Calculations with LDA in GPAW are run on one candidate at a time to find which of 8 crystals of space group I-4m2 that contain phosphorus has an elastic constant C11 of 178.55 GPa, within 2.00 GPa. Earlier calculations supply the mean nearest-neighbour distance of the candidates, and the table below gathers these values.

```
candidate  mean nearest-neighbour distance (Å)
In2BAsP2                                 2.311
AlGa2SbP2                                2.413
AlGa2AsP2                                2.372
Al2BAs2P                                 2.241
AlGa2P2N                                 2.183
AlIn2AsP2                                2.462
Al2InAs2P                                2.437
Al2GaAs2P                                2.402
```

Since earlier results for crystals of space group I-4m2 that contain phosphorus show that those with a larger mean nearest-neighbour distance mostly have a lower elastic constant C11, the mean nearest-neighbour distance served as a guide in choosing the next candidate. The first candidate is In2BAsP2, which gives 124.19 GPa. To bring the value up, the search turns to AlGa2P2N, which has a smaller mean nearest-neighbour distance of 2.183 Å. Its result is 209.62 GPa. From a straight line through the previous two points, the target should correspond to a mean nearest-neighbour distance of about 2.230 Å. The candidate nearest to this is Al2BAs2P, with 2.241 Å, which gives 178.57 GPa. This crystal is the one that was looked for, and the search stopped here.